# MgZnSeS (P3m1): adjusting biaxial strain in the (0001) plane to reach a target maximum zone-centre phonon frequency without LO shift

The aim is to find the biaxial strain in the (0001) plane at which MgZnSeS (P3m1) has a maximum zone-centre phonon frequency without LO shift of 348.8 cm⁻¹, to within 1.0 cm⁻¹. The runs use PBEsol in VASP 6.6.1. We can only run the calculations at -1.2, 0, +1.2 and +2.4 %.

First setting: +2.4 %. Result: 334.2 cm⁻¹. The value from the first run, made at the extreme setting, is too low. With only one direction left, we take 0 % next. The result is 349.1 cm⁻¹. That result is close enough to the target of 348.8 cm⁻¹, and we stop after two runs. For exactly 348.8 cm⁻¹, interpolation between the runs suggests a setting of about +0.05 %.